Among 12 crystals that contain carbon, we look for one with a density of 4.5 g/cm³, to within 0.3 g/cm³. Each candidate is calculated in turn, with PBE in the unnamed plane-wave code.

Each candidate's mean atomic mass is known in advance, and the table lists it.

| candidate | mean atomic mass (u) |
|---|---|
| HfCrCN (P3m1) | 64.1 |
| SiGe2Sn3C6 (Cm) | 50.1 |
| Si7SnC8 (Pm) | 25.7 |
| Nb2Si3C5 (P3m1) | 33.0 |
| W2SiC (P4/mmm) | 101.9 |
| ScNbC2 (R-3m) | 40.5 |
| HfTiCN (R3m) | 63.1 |
| LaDyRu6BC3 (P-6m2) | 79.6 |
| GeSn2C (R3m) | 80.5 |
| TaNbCN (R3m) | 75.0 |
| Si4Ge3CO16 (C2) | 24.9 |
| HfAlWC (R3m) | 100.3 |

For crystals that contain carbon, earlier results suggest a simple rule: a higher mean atomic mass mostly means a higher density. We follow it here.

Our first calculation, for TaNbCN, gives 11.2 g/cm³.

Too high, so we move to a lower mean atomic mass and try Si4Ge3CO16 (24.9 u), which gives 3.0 g/cm³.

A linear estimate from the last two results points to a mean atomic mass of roughly 34.1 u. The closest remaining candidate is Nb2Si3C5, at 33.0 u, which gives 4.6 g/cm³.

So this is the crystal we wanted, and the search ends here.